Runs with PBEsol in PySCF 2.15.1 determine at which strain along [0001] under uniaxial stress the band gap of Ca2HN (P-3m1) comes to 1.29 eV, within 0.01 eV. Results can be obtained for -3, -2, -1 and 0 %, but not for intermediate or other settings.

Starting at 0 %, the result is 1.38 eV. With the value of the first run too high at the extreme setting, the search can proceed in one direction only. It continues with −1 %, giving 1.34 eV. Fitting a straight line to the last two runs puts the target near −2.3 %. At −2 %, the nearest available setting, the result is 1.29 eV. With the target of 1.29 eV met within tolerance, no further run is needed. The search took three runs.